This report covers a search for the biaxial strain in the (0001) plane that gives ZnSnO3 (R3c) a mean nearest-neighbour distance of 2.000 Å within 0.001 Å, based on rev-vdW-DF2 calculations in CP2K 2026.2. Runs can only be made at the following settings: -3.6, -2.4, -1.2 and 0 %.

Run 1 at 0 %: 2.016 Å. Status: the value is too high. It is known that stretching a crystal usually moves its atoms apart. Setting -1.2 % lies on the side this indicates, and its result is 2.003 Å.

Not far enough yet. At -2.4 %, further along, the value is 1.999 Å. This is within tolerance of the target, and the search ends.